We determine the share of Al replaced by In for which the bulk modulus of AlF3 (ReO3 type) equals 129.58 GPa within 1.00 GPa, and we do so by running PET-MAD-S 1.6 calculations in UPET. Our runs are limited to the settings 0, 33.3, 66.7 and 100 %.

We begin with a run at 66.7 %, which gives 108.16 GPa. This is too low, and one run does not show which way to move, so we make a second run at 100 %. It gives 99.63 GPa. The last step goes in the wrong direction, so we try 33.3 %, on the other side. This gives 117.94 GPa. We keep the direction of the last step and go further, to 0 %, where we get 129.21 GPa. This meets the target of 129.58 GPa within the tolerance, and the search finishes after four runs.